## Tuning the lattice parameter a of ReO3 (ReO3 type) by pressure

Exercise: at which pressure does the lattice parameter a of ReO3 (ReO3 type) reach 3.71 Å, within 0.01 Å? Calculations with AM05 in Quantum ESPRESSO answer this. The search is restricted to 0, 5, 10 and 15 GPa, since no other settings can be run.

Start at 5 GPa: the result is 3.73 Å.

With the value too high and given that pressure usually shortens the lattice parameters, the search moves to 10 GPa. Result: 3.71 Å. This matches 3.71 Å within the tolerance, which ends the search.